The aim is to identify, among 14 crystals that contain magnesium, a crystal whose formation energy is -2.18 eV/atom within 0.07 eV/atom. Candidates are calculated sequentially with PBE, using Quantum ESPRESSO 7.5. The candidates and their known mean atomic mass are listed below.

\begin{tabular}{lrr}
\hline
candidate & structure & mean atomic mass (u) \\
\hline
MgScHfIn5O12 & C2 & 50.7 \\
CaMgAl8Co2 & Cmmm & 33.2 \\
MgCd2Co3O6 & Cm & 43.5 \\
MgZnCl4 & Cmmm & 38.6 \\
Mg3SeS2 & P3m1 & 36.0 \\
Mg5SeS4 & R3m & 32.9 \\
Mg2ZnO3 & C2/c & 27.0 \\
MgZn2O3 & Imm2 & 33.8 \\
Mg8ZnCdO10 & C2/m & 26.6 \\
MgZnCdPbTe4 & Cm & 115.0 \\
Mg3Zn2O5 & R-3m & 28.4 \\
MgZnCd2Se4 & Pc & 78.8 \\
MgZnO2 & Amm2 & 30.4 \\
MgCd2SnO4 & Amm2 & 54.0 \\
\hline
\end{tabular}

Earlier results show that for crystals that contain magnesium the formation energy is mostly higher when the mean atomic mass is higher. The choice of candidates follows this trend.

For the first candidate, CaMgAl8Co2, the formation energy comes out as -0.30 eV/atom.

With the value too high, the next choice is Mg8ZnCdO10, whose mean atomic mass of 26.6 u is lower. The calculation gives -2.35 eV/atom.

From the last two results, a linear estimate locates the target at a mean atomic mass of about 27.1 u. Mg2ZnO3, at 27.0 u, is the closest candidate left and gives -2.22 eV/atom.

This meets the target within the tolerance, and the crystal sought is thus identified.